Question: at which share of S replaced by Se does the density of Li2S (antifluorite) reach 2.02 g/cm³, within 0.06 g/cm³? Answered by calculations with PET-OMat-S in UPET 0.3.1. Runs can be set up at 0, 25, 50, 75 and 100 %. Intermediate settings are not possible.

Run 1, at 100 %, gives 2.86 g/cm³. The starting setting was the end of the available range, and its value was too high. The search can move in one direction only. Next: 50 %, giving 2.30 g/cm³. Straight-line estimate: 25 %. Next run at the nearest available setting, 25 %. Result 1.99 g/cm³. The run at 25 % gives 1.99 g/cm³, which meets the target. Runs made: three runs.

Each of the runs above appears in the following table, earliest first.

```
share replaced (%)  density (g/cm³)
100                            2.86
50                             2.30
25                             1.99
```